We want to find, among 10 crystals that contain phosphorus, one with a transverse speed of sound of 3.554 km/s, give or take 0.050 km/s. I calculate the transverse speed of sound with PBE in VASP 6.6.1 for one candidate after the other. From earlier calculations, the volume per atom of each candidate is already known. Here they are:

```
candidate           volume per atom (Å³)
Ga3InSbP3 (R3m)                   24.342
B2PN (P3m1)                        8.851
Al3AsP2 (P3m1)                    21.717
Al2AsP (Cm)                       22.142
Al4AsP3 (Pm)                      22.172
Li4Zn4AsP3 (P-43m)                16.298
Ga5As2P3 (R3m)                    21.962
Al4As3P (I-42m)                   22.834
In4SbAsP2 (Amm2)                  29.620
TaNbAsP (Pc)                      16.797
```

In earlier results for crystals that contain phosphorus, the ones with a larger volume per atom were mostly the ones whose transverse speed of sound was lower, and that guided the order of the search.

The first candidate was In4SbAsP2, with a transverse speed of sound of 2.236 km/s. Since the result is below the target, I moved to a smaller volume per atom and took Ga3InSbP3 (24.342 Å³), which gave 2.835 km/s. From the two latest results, a straight line suggests a volume per atom of roughly 18.007 Å³. Among the remaining candidates, TaNbAsP is closest with 16.797 Å³. Its result was 3.370 km/s. A straight line through the last two results puts the target at a volume per atom of about 14.202 Å³. Of the candidates left, Li4Zn4AsP3 comes nearest, at 16.298 Å³, and it gave 3.519 km/s. Since that is close enough to 3.554 km/s, this crystal is the one the search was meant to find, and the search ends after four runs.